GeSnSeS (R3m): density against biaxial strain in the (0001) plane

Target: a density of 5.60 g/cm³ for GeSnSeS (R3m), within 0.01 g/cm³. The biaxial strain in the (0001) plane is varied in PBEsol runs with GPAW. Runs are possible only at -1.5, 0, +1.5 and +3 %.

First run at +3 %: 5.39 g/cm³. The current result is too low. This points to 0 %, because stretching a crystal usually lowers its density, and the run at 0 % gives 5.53 g/cm³. The linear estimate from the last two runs is about −1.5 %, so the next run is at −1.5 %, the nearest setting: 5.60 g/cm³. The result is within tolerance, which ends the search after three runs.